Calculations with WC in SIESTA are used to identify the pressure that brings the density of Al3Pt2 (P-3m1) to 10.09 g/cm³, within 0.05 g/cm³. Only the settings 0, 5, 10 and 15 GPa are accessible to calculation.

A first calculation is carried out at 5 GPa and returns 9.96 g/cm³. It is known that pressure raises the density. As the value at this stage is too low, the search proceeds to 10 GPa, which gives 10.23 g/cm³. The target of 10.09 g/cm³ is bracketed by the results for 5 GPa and 10 GPa, which are neighbours among the available settings, and neither is within the tolerance. The setting 5 GPa comes nearest, with 9.96 g/cm³, and a straight-line interpolation suggests that the target corresponds to about 7.4 GPa.